### Search for a target density among crystals that contain carbon

The search seeks, among 11 crystals that contain carbon, one with a density of 2.028 g/cm³ to within 0.400 g/cm³, calculating each candidate in turn with PET-OMat-S in UPET. Known values of mean atomic mass for the candidates are as follows.

```
candidate  structure  mean atomic mass (u)
Ti2Nb2C3N     I4/mmm                 41.45
YScC3N6           Cm                 23.09
VWCN            P2/m                 65.20
Si2GeSnC4         Pm                 36.94
ZrWC            P3m1                 95.69
Mg2C3           Pnnm                 16.93
Ti5VC4         P-3m1                 33.83
Si2C              Cm                 22.73
Ta2VC2          R-3m                 87.37
NbWCN          I-4m2                 75.69
Si5C            P31m                 25.41
```

Candidates are selected according to a trend among crystals that contain carbon: earlier results show that a higher mean atomic mass mostly goes with a higher density.

The first calculation, of Si5C, yields 2.560 g/cm³.

The value is too high. Si2C is calculated next, because its mean atomic mass of 22.73 u is lower. The result is 2.877 g/cm³.

Against the rule of thumb, Si2C lies further from the target, a sign that mean atomic mass is not all that counts. To lower the result, Mg2C3, with a lower mean atomic mass of 16.93 u, is calculated next: 2.186 g/cm³.

This crystal is therefore the one sought, and the search ends.